From 9 crystals of space group Pmn2_1, a crystal is to be identified whose density of states near the Fermi level is 0.38 states/eV per atom, within 0.01 states/eV per atom. The density of states near the Fermi level is obtained one candidate at a time from optB86b-vdW calculations in VASP. The structures entering these calculations were taken from an earlier relaxation with r2SCAN. For each candidate, the already known mean atomic mass is listed below.

| candidate | mean atomic mass (u) |
|---|---|
| TiNiSi2 | 40.68 |
| CoNiSi2 | 43.45 |
| CoPtSiGe | 88.68 |
| ZrNiSi2 | 51.52 |
| NiPdSi2 | 55.32 |
| HfNiSi2 | 73.34 |
| PdPtSiGe | 100.55 |
| PtIrSiGe | 122.00 |
| NiPdGe2 | 77.59 |

Among crystals of space group Pmn2_1, the density of states near the Fermi level has in earlier results mostly fallen as the mean atomic mass rises, and the search is guided accordingly. The search begins with PdPtSiGe. Its density of states near the Fermi level is calculated to be 0.26 states/eV per atom. As the value falls short of the target, the next candidate should have a lower mean atomic mass. This is ZrNiSi2, at 51.52 u, which gives 0.30 states/eV per atom. Since the value is too low, a candidate with a lower mean atomic mass is chosen, namely TiNiSi2 (40.68 u). The calculation gives 0.38 states/eV per atom. The result matches the target of 0.38 states/eV per atom within the tolerance, so this crystal is the one looked for, found after three runs.